## Choosing the share of Te replaced by Se that gives MgZnCd2Te4 (I-4) a target longitudinal speed of sound

The task in this exercise is to find the share of Te replaced by Se that brings the longitudinal speed of sound of MgZnCd2Te4 (I-4) to 3.510 km/s, to within 0.030 km/s, using PBEsol as implemented in the unnamed plane-wave code. Calculations are available only at the following settings: 0, 25, 50, 75 and 100 %.

A first calculation at 100 % returns 3.921 km/s.
Our first choice was an extreme setting, and it produced a value that is too high. Only one side of the range is left to search. Running 50 % gives 3.638 km/s.
From a linear estimate based on the last two results, the target lies near 27 %. At 25 %, the closest setting, the result is 3.521 km/s.
With this result inside the tolerance, the search ends after three runs.

Each run described so far appears in the following table, in order of execution.

| share replaced (%) | longitudinal speed of sound (km/s) |
|---|---|
| 100 | 3.921 |
| 50 | 3.638 |
| 25 | 3.521 |